# Screening of crystals that contain arsenic for a given maximum zone-centre phonon frequency without LO shift

Calculations with PBEsol in the unnamed code were used to find which of 14 crystals that contain arsenic has a maximum zone-centre phonon frequency without LO shift of 749.5 cm⁻¹, within 20.0 cm⁻¹. We calculated one candidate at a time.

Earlier calculations provide the volume per atom for every candidate. These values are given in the following table.

```
candidate	structure	volume per atom (Å³)
KAsO2	R-3m	14.1
MgBePb2As4	I-4	25.8
In4AsP3	P3m1	26.0
Ga5As2P3	Imm2	21.1
GaIn5As6	P31m	27.2
KNa2AsO4	I-42m	15.0
AlGa3Bi3As	Pmm2	29.3
Al2BSb2As	Cm	23.0
Ga6AsPN4	P3m1	14.3
Ag3AsO4	R3c	14.2
Lu4As3P	Pm-3m	21.5
Al6AsPN4	P3m1	13.5
AlInBAs3	Cm	20.8
Al2Ga2As3P	P-4m2	22.1
```

Earlier results for crystals that contain arsenic show that those with a larger volume per atom mostly have a lower maximum zone-centre phonon frequency without LO shift. This trend guides the choice of candidates.

We started with Lu4As3P, which gave 255.2 cm⁻¹. The value was too low. The next candidate, Al6AsPN4, has a smaller volume per atom of 13.5 Å³, and it gave 763.9 cm⁻¹. It is therefore the crystal that was looked for. The search required two runs.